The question for PtSn3Se2S6 (Cm) is at which pressure its density reaches 5.93 g/cm³, within 0.02 g/cm³. We answer it with PET-MAD-S 1.6+D3(BJ) calculations in UPET. We cannot choose the setting freely, because runs are possible only at 0, 1, 2 and 3 GPa.

Our first run is at 0 GPa. It gives 5.53 g/cm³. Our current result is too low. We know from physics that pressure raises the density. This points to 1 GPa as the next setting, and the calculation gives 5.69 g/cm³. We continue in the same direction to 2 GPa, since the last step did not go far enough, and obtain 5.82 g/cm³. A linear estimate based on the last two runs places the target at roughly 2.8 GPa. At 3 GPa, the closest setting we can use, the result is 5.93 g/cm³. The result therefore meets the target of 5.93 g/cm³ within the tolerance, and we end the search.